At what biaxial strain in the (001) plane does the density of YTaO4 (P2_1) reach 7.945 g/cm³, within 0.020 g/cm³? Calculations with PET-OMat-S+D3(BJ) in UPET 0.3.1 answer this question. The settings open to calculation are -2, -1, 0, +1 and +2 %.

A first calculation at +1 % gives 7.696 g/cm³. The value so far is too low. It is known that stretching a crystal usually lowers its density. The next setting is therefore 0 %, on the side this points to. It gives 7.782 g/cm³. By a linear estimate, the target lies at about -1.9 %. The closest setting we can use is -2 %, which gives 7.952 g/cm³. This lies within the tolerance. The search ends here.